### Finding the strain along [100] under uniaxial stress that gives Si3Ge3N8 (Pm) the wanted uniaxial stress

The aim is to locate the strain along [100] under uniaxial stress for which Si3Ge3N8 (Pm) has a uniaxial stress of 3.67 GPa, accurate to 0.40 GPa, and UPET 0.3.1 calculations at the PET-OMAD-S+D3(BJ) level serve this purpose. Calculations are available only at -1.5, -0.75, +0.75 and +1.5 %, so the answer has to be drawn from these settings.

A calculation at +0.75 % provides the starting value of 1.79 GPa. The result so far was too low, and since more stretching needs more tensile stress, the next run used +1.5 %, which gave 3.63 GPa. Since this meets the target of 3.67 GPa within the tolerance, the search ended here, having required two runs in all.